## Search among crystals of three elements for a given minimum direct gap

Search among 9 crystals of three elements for a minimum direct gap of 3.4 eV, within 0.2 eV. Each candidate is calculated separately with mBJ, using VASP. The structures used here are those relaxed with r2SCAN.

The mean atomic mass is already known for each candidate and is listed below.

```
candidate,structure,mean atomic mass (u)
Zr7P4O8,P-1,46.87
CuBSe2,I-42d,58.07
Si3SnO8,Cmmm,27.58
MgZn3O4,Cm,35.56
MgCdTe2,R3m,97.98
Sr2SnO4,I4/mmm,51.14
CdSnO2,P2_1/m,65.78
SrGeO3,P6_3mc,41.65
Al2BN3,P3m1,17.80
```

In earlier results for crystals of three elements, the mean atomic mass and the minimum direct gap mostly move in opposite directions: a higher mean atomic mass, a smaller minimum direct gap. This trend guides the search among the candidates.

1. The search begins with Zr7P4O8, which gives 1.4 eV.
2. Too low, so a lower mean atomic mass is chosen: Al2BN3, at 17.80 u. Result: 5.5 eV.
3. From the last two results, a straight line places the target near a mean atomic mass of 32.69 u. Nearest among those left: MgZn3O4 (35.56 u). Result: 3.1 eV.
4. Fitting a straight line to the last two results gives a mean atomic mass of roughly 33.34 u. Of those left, Si3SnO8 (27.58 u) is nearest, and its value is 5.0 eV.

The search ends without a match. From the results so far and the rule that guided the search, the wanted crystal should have a mean atomic mass between 27.58 u and 35.56 u, but none of the untried candidates falls in that interval. The closest result was that of MgZn3O4, at 3.1 eV.